Volume per atom of Zn2SeS (P3m1) as a function of biaxial strain in the (0001) plane

Calculations with r2SCAN in VASP are used to find the biaxial strain in the (0001) plane at which Zn2SeS (P3m1) has a volume per atom of 21.83 Å³, within 0.03 Å³. The available settings are limited to 0, +0.75, +1.5 and +2.25 %.

A value of 21.14 Å³ results from the initial run at 0 %.
Because stretching a crystal usually gives it more volume, and the value so far is too low, the search was moved to +1.5 %. A value of 21.59 Å³ was found.
A straight-line estimate through the last two points gives about +2.30 %. The nearest available setting is +2.25 %, and it yields 21.83 Å³.
The result is close enough to 21.83 Å³, so the search is ended. In total, three runs were made.